Adjusting the in-plane stress of Mg2TiO4 (Imma) by biaxial strain in the (010) plane

We want to find the biaxial strain in the (010) plane at which the in-plane stress of Mg2TiO4 (Imma) comes to 8.5 GPa, to within 0.9 GPa, and use MACE-MPA-0 calculations in MACE for this purpose. Runs exist for -3, -1.5, +1.5 and +3 % and for no other settings, so the question has to be answered on this grid.

A first calculation at +1.5 % yields 4.4 GPa. As more stretching needs more tensile stress, and the present value is too low, the search moves towards +3 %. With this setting we obtain 8.4 GPa. This agrees with the target within the tolerance, which concludes the search.